The question is at which biaxial strain in its plane the mean nearest-neighbour distance of TiVTe2Se2 (single layer) reaches 2.604 Å, within 0.001 Å. I answered it with PET-OMat-S calculations in UPET. I can only run the calculations at -2, -1, 0, +1 and +2 %, so the answer has to come from one of those settings.

At 0 % the first calculation gives 2.592 Å. The result so far is too low, and stretching a crystal usually moves its atoms apart. That points to +1 %, and the run there gave 2.598 Å.

Linearly, the last two runs point to about +2.0 %. I used +2 %, the nearest available setting, which comes out at 2.604 Å. That is within the tolerance, so I stopped there.

If it helps, all the runs mentioned above are collected below, oldest first.

| strain (%) | mean nearest-neighbour distance (Å) |
|---|---|
| 0 | 2.592 |
| 1 | 2.598 |
| 2 | 2.604 |